### Which isotropic strain brings SiO2 (rutile) to the wanted volume per atom?

The task is to find the isotropic strain that brings the volume per atom of SiO2 (rutile) to 8.29 Å³, within 0.03 Å³. Calculations with PBE in the unnamed plane-wave code answer it. We restrict the search to -0.91, -0.62, 0, +0.92 and +1.9 %, since the setup allows runs at these settings only.

At -0.91 %, the first calculation yields 7.83 Å³. The result so far is too low. Since a stretched lattice has more volume per atom, the search moves to -0.62 %, which gives 7.90 Å³. The last two runs define a straight line that meets the target at roughly +1.00 %. We take +0.92 %, the nearest available setting, and obtain 8.27 Å³. The result matches 8.29 Å³ within the tolerance, and the search stops after three runs.

All runs so far appear in the following table in the order in which they were made.

| strain (%) | volume per atom (Å³) |
|---|---|
| -0.91 | 7.83 |
| -0.62 | 7.90 |
| 0.92 | 8.27 |